The task was to find which of 14 crystals of four elements has a mean nearest-neighbour distance of 2.29 Å, within 0.04 Å. The mean nearest-neighbour distance was calculated for one candidate at a time with r2SCAN+rVV10 in the unnamed code.

The candidates and their known mean atomic mass were as follows.

```
candidate	mean atomic mass (u)
TaNbH2O6 (R-3)	37.2
Sc4InBN6 (P3m1)	32.5
GeSnTeSe (Pm)	99.5
LaLuZr2O7 (Imma)	55.3
NiCu7Ag2Ir2 (Pmm2)	92.0
AlBCS (P3m1)	20.5
PbAs2Te2Se2 (R-3m)	110.0
Li2BiSbO6 (R3)	44.1
HfSi2GeO8 (Pmm2)	36.3
SrPdS2O (Cmcm)	54.8
Ba2VInO6 (P4/mmm)	53.6
CoNiPtSi3 (R3m)	66.2
RbKAl2F8 (Cmmm)	27.5
ZrPdSi2Ge2 (C2)	66.5
```

Earlier results for crystals of four elements showed that those with a higher mean atomic mass mostly had a larger mean nearest-neighbour distance. This trend was used to choose the next candidate.

The search started with PbAs2Te2Se2, which gave 2.85 Å. Too high. The next candidate, ZrPdSi2Ge2, had a lower mean atomic mass (66.5 u) and gave 2.64 Å. Since the value exceeded the target, TaNbH2O6 was chosen for its lower mean atomic mass of 37.2 u. The result was 1.56 Å. Drawing a straight line through the last two points gave a mean atomic mass of about 57.0 u. LaLuZr2O7, with 55.3 u, was nearest among those left and yielded 2.13 Å. To bring the value up, a higher mean atomic mass was needed. CoNiPtSi3, at 66.2 u, was calculated and returned 2.30 Å. This crystal matched the requirement, and the search ended after five runs.